**Finding the strain along [100] under uniaxial stress that gives ZrHf2TiO8 (Cmm2) a chosen density**

Using PBE in SIESTA, we look for the strain along [100] under uniaxial stress that gives ZrHf2TiO8 (Cmm2) a density of 7.056 g/cm³, within 0.007 g/cm³. For this question the available settings are -3, -2, -1 and 0 %, and the answer must be drawn from among them.

At 0 %, the starting point, the result is 7.011 g/cm³. The value so far is too low. Since stretching a crystal usually lowers its density, the next setting lies on the side that corrects this, and it is -1 %. It gives 7.059 g/cm³. This is close enough to the target, and no further run is needed. Exactly 7.056 g/cm³ would lie, by interpolation between the runs, at about -0.94 %.